Thickness of a film with (11-20) faces needed for a chosen mean nearest-neighbour distance in AlGaInN3 (P3m1)

Target: a mean nearest-neighbour distance of 1.895 Å for AlGaInN3 (P3m1), within 0.001 Å. I vary the thickness of a film with (11-20) faces and calculate with PET-OMAD-S, using UPET 0.3.1. Only 4.9, 6.6, 8.2 and 9.9 Å can be computed, so I stay with those.

First run, at 4.9 Å: 1.889 Å.
I started at one end of the available settings and the value was too low. Every remaining setting lies on one side. With 6.6 Å the value is 1.895 Å.
That meets the target of 1.895 Å, and I end the search.